To find which of 12 films that contain boron reaches an electron affinity of 3.998 eV within 0.070 eV, the candidates are calculated in turn with r2SCAN in VASP. The calculations start from structures that were relaxed earlier with PBEsol.

The following table gives the band gap of the candidates, as obtained in earlier calculations.

```
candidate       crystal structure                   film  band gap (eV)
VBS4(100)                     I-4                  5.0 Å          0.776
B3PN2(11-20)                 P3m1                  5.5 Å          1.351
La3B3S2O7(010)                  –  8 Å, S at the surface          2.298
AlBAs2(11-20)                 R3m                  5.5 Å          0.601
In2BAsP2(100)               I-4m2                  3.8 Å          0.472
InBSbN(11-20)                P3m1                  3.6 Å          1.003
B6As(10-11)                  R-3m                  9.7 Å          0.317
AlInB2Sb4(010)                 Cm                 10.1 Å          0.230
B4PN3(11-20)                 P3m1                  4.0 Å          0.529
BP(10-10)                wurtzite                 11.0 Å          0.713
InBAsP(11-20)                P3m1                  5.6 Å          0.174
Ga2BSb2As(100)               Imm2                  4.0 Å          1.096
```

Previous results for films that contain boron point to a common trend, in which candidates with a larger band gap mostly have a smaller electron affinity. This trend is used to pick the next candidate.

1. The search begins with B6As(10-11), which gives 5.293 eV.
2. Since the value is too high, a candidate with a larger band gap is chosen next. This is B3PN2(11-20), whose band gap is 1.351 eV, and its result is 4.043 eV.

With this result inside the tolerance, the crystal is identified, and the workflow stops after two runs.